We search for the shear strain between [110] and [001] that brings the mean nearest-neighbour distance of TiNbRu2 (P4/mmm) to 2.636 Å, with a tolerance of 0.002 Å. Each run uses PBE in VASP 6.6.1. Only the settings 0, +1.2, +2.4 and +3.6 % are available for runs.

At 0 %, the first calculation yields 2.681 Å. The first result, taken at an end of the range, was too high. This leaves only one direction open. Running with +2.4 % gives 2.652 Å. Fitting a straight line to the last two results puts the target near +3.7 %. The run at +3.6 %, the nearest setting, gives 2.637 Å. The value is close enough to the target, so the search ends after three runs.

The table below lists all runs described above, in the order in which they were made.

| strain (%) | mean nearest-neighbour distance (Å) |
|---|---|
| 0 | 2.681 |
| 2.4 | 2.652 |
| 3.6 | 2.637 |